This entry looks for the biaxial strain in the (001) plane at which Ba2TiPbO6 (Amm2) has a minimum direct gap of 1.041 eV, within 0.040 eV. The runs use LDA+U in the unnamed plane-wave code. Runs are available only at -1.5, 0, +1.5 and +3 %.

The search starts at -1.5 %. The result there is 1.633 eV. The search began at the end of the range. That first value was too high. So the remaining settings all lie on one side. Next comes +1.5 %, which gives 1.121 eV. The last change moved the value the right way. Going further, to +3 %, gives 0.906 eV. +1.5 % and +3 % are neighbouring settings. The target of 1.041 eV lies between their results. Neither result is within the tolerance. The closer one is +1.5 %, with 1.121 eV. A straight line between the two results reaches 1.041 eV at about +2.1 %.